The question in this section is which of 11 crystals that contain palladium has a density of states near the Fermi level of 0.434 states/eV per atom, to within 0.007 states/eV per atom. The density of states near the Fermi level was calculated one candidate at a time with HSE06 in the unnamed code. All structures had first been relaxed with r2SCAN, and these relaxed structures were then used for the calculations. For each candidate, the known mean atomic mass is shown in the table below.

```
candidate  structure  mean atomic mass (u)
TaPd2           Immm                   131
ScPd2Sn      Heusler                    94
AuPd            R-3m                   152
NbPd2           Immm                   102
TiPd2Sn      Heusler                    95
PdTe       NiAs type                   117
Pd2Mo           Immm                   103
CuPd            R-3m                    85
TiPd2           Immm                    87
Pd2Pt7         P-31m                   175
NiPd2Sn4          Cm                   107
```

Among crystals that contain palladium, previous results show that the density of states near the Fermi level is mostly higher where the mean atomic mass is higher, so the choice was guided by the mean atomic mass. For the first candidate, Pd2Pt7, the density of states near the Fermi level is 1.383 states/eV per atom. The value is above the target, so the next candidate has a lower mean atomic mass. This is TiPd2 (87 u), which gives 0.338 states/eV per atom. The last two results give a linear estimate of about 95 u for the mean atomic mass. Among those left, TiPd2Sn comes nearest at 95 u, and its result is 0.430 states/eV per atom. Since this is within the tolerance, the search ended here with the crystal that was being looked for, having needed three runs.